At which share of Sb replaced by Bi does the density of states near the Fermi level of MnCoSb4 (P2/m) reach 0.614 states/eV per atom, within 0.008 states/eV per atom? We answer this with calculations using PBE in VASP 6.6.1. Only the settings 0, 25, 50, 75 and 100 % can be used for the runs, so we have to pick from this list.

The calculation at 75 % comes first and gives 0.637 states/eV per atom. We are above the target, and one run is not enough to know the direction. So the next run is at 25 %, and it gives 0.560 states/eV per atom. A linear estimate based on the last two runs points to about 60 %. At 50 %, the nearest available setting, the result is 0.599 states/eV per atom. No setting hits the target of 0.614 states/eV per atom. It falls between the results for 50 % and 75 %, which sit next to each other, yet both miss by more than the tolerance. The nearest result comes from 50 %: 0.599 states/eV per atom. Drawing a straight line between the two gives an estimate of about 60 %.